The question is which of 13 films with (110) faces has a surface energy of 1.51 J/m², within 0.10 J/m². The surface energy is calculated one candidate at a time with PBEsol in VASP.

The mean nearest-neighbour distance of each candidate is known from earlier calculations. The values are listed below.

```
candidate,crystal structure,film,mean nearest-neighbour distance (Å)
MnAl2Co(110),P4/mmm,4.0 Å,2.451
WSiGe(110),I4mm,6.9 Å,2.541
LiHg(110),CsCl type,9.2 Å,2.802
SnPb(110),Pmma,11.8 Å,3.073
CoPt(110),P4/mmm,3.8 Å,2.465
V(110),bcc,4.2 Å,2.379
ScAlN2(110),P4/mmm,6.4 Å,2.063
Cs2SnCl6(110),Fm-3m,7.3 Å,2.679
Ti2AlRu(110),P4/mmm,4.4 Å,2.545
HfSi(110),NiAs type,9.7 Å,2.649
Al2FeIr(110),Heusler,4.1 Å,2.570
Al3Rh(110),P4/mmm,10.1 Å,2.602
CuPtO2(110),Pmna,6.6 Å,1.917
```

Among films with (110) faces, a larger mean nearest-neighbour distance mostly goes with a lower surface energy. The search uses this rule to choose the next candidate.

1. Candidate one is Al3Rh(110). Its calculated surface energy is 1.68 J/m².
2. The target is lower than this result. A candidate with a larger mean nearest-neighbour distance is therefore chosen. HfSi(110), at 2.649 Å, gives 1.52 J/m².

This is the crystal that was looked for. No further candidates need to be checked.